**Biaxial strain in the (100) plane needed for a chosen mean nearest-neighbour distance in K2GeSnCl6 (Pm)**

Target: a mean nearest-neighbour distance of 2.5904 Å for K2GeSnCl6 (Pm), within 0.0006 Å. Setting: biaxial strain in the (100) plane. Method: PBEsol in VASP. Runs can be done only at -1.5, -0.75, 0, +0.75 and +1.5 %, and at no other settings.

At 0 %, the first result is 2.5869 Å.

+0.75 % comes next, because the value is too low and stretching a crystal usually moves its atoms apart. This run gives 2.5900 Å.

This is close enough to 2.5904 Å, and the search ends.